We require a crystal, from 12 crystals that contain selenium, whose density is 5.658 g/cm³ (tolerance 0.100 g/cm³). Each candidate is calculated in turn with the unnamed code at the HSE06 level. The following table gives the known mean atomic mass for every candidate.

```
candidate     structure  mean atomic mass (u)
ScZnCuSe3            Cm                 68.47
Mg6TeSe5           C2/m                 55.69
Zn2SeS            P-4m2                 60.45
CdCu2SnSe4        I-42m                 84.26
Mg2ZnSe2S        Cmc2_1                 50.67
CdCu2SnSe3S          Cm                 78.40
TiSe2          P4_2/mnm                 68.60
NbSe          NiAs type                 85.94
GaAg2BSeS3           P1                 58.93
PdTeSe             P3m1                104.33
ZnAg2GeSe2S2       Fmm2                 71.98
CuAgHgSnSe4         I-4                100.83
```

Past results for crystals that contain selenium suggest that a higher mean atomic mass mostly means a higher density, and this is used to guide the search.

First candidate: Mg2ZnSe2S, giving a density of 3.499 g/cm³. The value falls short of the target. We therefore moved to CdCu2SnSe3S, whose mean atomic mass is higher at 78.40 u, and obtained 5.431 g/cm³. From the last two results, a linear estimate puts the target at a mean atomic mass of roughly 81.66 u. Among those left, CdCu2SnSe4 is nearest with 84.26 u. It yielded 5.636 g/cm³. That identifies the crystal sought. The search is complete after three runs.